To find where the density of Ga2GeTe4 (R3m) equals 6.38 g/cm³ within 0.01 g/cm³, we vary the biaxial strain in the (0001) plane and calculate each setting with rev-vdW-DF2 in VASP. We compute this quantity only at -0.8, 0, +0.8 and +1.6 %.

A first calculation at 0 % gives 6.32 g/cm³.

With the current value too low, we turn to -0.8 %, because stretching a crystal usually lowers its density. This run yields 6.38 g/cm³. This run satisfies the tolerance and completes the search.